## Finding the pressure at which LaSb (rock salt) reaches a target mean nearest-neighbour distance

To find the pressure that gives LaSb (rock salt) a mean nearest-neighbour distance of 3.2369 Å (within 0.0020 Å), I ran a series of PBE calculations in Quantum ESPRESSO 7.5. Runs can be set up at 0, 0.5, 1 and 2 GPa, but not at any setting other than these.

The first calculation is at 0 GPa and yields 3.2743 Å.

Here it helps to recall that pressure usually brings the atoms closer together. The value is currently too high, so the next run uses 0.5 GPa and gives 3.2641 Å.

A linear estimate based on the last two runs suggests 1.83 GPa. The closest setting is 2 GPa, and the calculation there gives 3.2359 Å.

That falls within the tolerance around the target, which ends the search.